Screening crystals of the Cu3Au type for a given elastic constant C44

The goal is a crystal with an elastic constant C44 of 90 GPa. A deviation of up to 2 GPa is accepted. There are 8 crystals of the Cu3Au type to choose from. We calculate them one by one with SevenNet-0 in SevenNet 0.13.0.

Earlier calculations give the volume per atom of each candidate. The table lists these values.

```
candidate  volume per atom (Å³)
MnPd3                    15.220
Ni3Cu                    10.988
MnAl3                    14.134
Zr3Ga                    20.750
NiCu3                    11.572
MnPt3                    15.223
TiPt3                    15.443
Fe3Sn                    13.864
```

In earlier results for crystals of the Cu3Au type, the volume per atom and the elastic constant C44 mostly move in opposite directions. A larger volume per atom thus points to a lower elastic constant C44. This guides the choice.

The search begins with Fe3Sn, which gives an elastic constant C44 of 82 GPa. Too low. The next candidate should have a smaller volume per atom. NiCu3, at 11.572 Å³, gives 54 GPa. This result goes the wrong way. By the rule of thumb, NiCu3 should have come closer. Clearly the volume per atom is not the only factor. The search continues. Since the result is too low, Ni3Cu comes next. Its volume per atom of 10.988 Å³ is smaller. The calculation gives 91 GPa. The crystal matches the target within the tolerance. The search ends.